For TaPt3 (Pmmn), the biaxial strain in the (001) plane is sought at which the density comes to 19.875 g/cm³, with a tolerance of 0.004 g/cm³. Each run uses EAM as implemented in LAMMPS. The available runs are restricted to the settings -3, -2, -1 and 0 %.

The initial run is made at 0 % and gives 19.793 g/cm³. The last value was too low. Because stretching a crystal usually lowers its density, the search continued at -2 %, where the value is 19.867 g/cm³. The direction of the last step was correct, but the target was not reached. Continuing to -3 % gives 19.888 g/cm³. No available setting reproduces the target of 19.875 g/cm³ within the tolerance. It lies between the results for the neighbouring settings -3 % and -2 %, of which -2 % is closer, with 19.867 g/cm³. Linear interpolation between the two gives about -2.4 %.

Listed in chronological order, the runs were as follows.

| strain (%) | density (g/cm³) |
|---|---|
| 0 | 19.793 |
| -2 | 19.867 |
| -3 | 19.888 |